### Among point defects in crystals that contain aluminium, a crystal with the right maximum gap near the Fermi level

The task is to pick out, among 10 point defects in crystals that contain aluminium, one with a maximum gap near the Fermi level of 0.92 eV, within 0.07 eV. Each candidate is calculated in turn with PBEsol in the unnamed code. Previous calculations supply the starting point here, namely the change in volume per atom of each candidate:

```json
[
  {"candidate": "AlCuSe2", "crystal structure": "I-42d", "defect": "10% Ag", "change in volume (%)": 1.23},
  {"candidate": "AlBN2", "crystal structure": "Pmc2_1", "defect": "Pb-doped, cell of 32 atoms", "change in volume (%)": 4.48},
  {"candidate": "AlIn5AsP5", "crystal structure": "P3m1", "defect": "Ga-doped, cell of 48 atoms", "change in volume (%)": 0.01},
  {"candidate": "AlGaSbP", "crystal structure": "Cm", "defect": "Ni-doped, −1.5% biaxial strain in the (10-10) plane, cell of 36 atoms", "change in volume (%)": -1.49},
  {"candidate": "LaAlO3", "crystal structure": "R-3c", "defect": "Ru-doped, cell of 40 atoms", "change in volume (%)": 1.84},
  {"candidate": "Al3In3SbAs3P2", "crystal structure": "P31m", "defect": "Zn-doped, cell of 36 atoms", "change in volume (%)": -0.46},
  {"candidate": "Li2AlGaO4", "crystal structure": "C222_1", "defect": "Zn-doped, cell of 32 atoms", "change in volume (%)": 2.53},
  {"candidate": "AlGa2InO6", "crystal structure": "Cm", "defect": "Si-doped, cell of 30 atoms", "change in volume (%)": 0.34},
  {"candidate": "YAl3In2N6", "crystal structure": "P3m1", "defect": "C-doped, cell of 48 atoms", "change in volume (%)": 0.52},
  {"candidate": "Al2Ga4P5N", "crystal structure": "C2", "defect": "12.5% Ge", "change in volume (%)": 0.53}
]
```

Past results for point defects in crystals that contain aluminium suggest that a larger change in volume per atom mostly comes with a larger maximum gap near the Fermi level. The search leans on that tendency when picking candidates.

First in line is Al2Ga4P5N with 12.5% Ge, with a calculated maximum gap near the Fermi level of 0.57 eV. The result falls short, which calls for a crystal with a larger change in volume per atom. The choice falls on AlCuSe2 with 10% Ag, at 1.23 %, and the calculation gives 0.92 eV. The result sits close enough to the target to settle the matter, and the search ends with this crystal after two runs.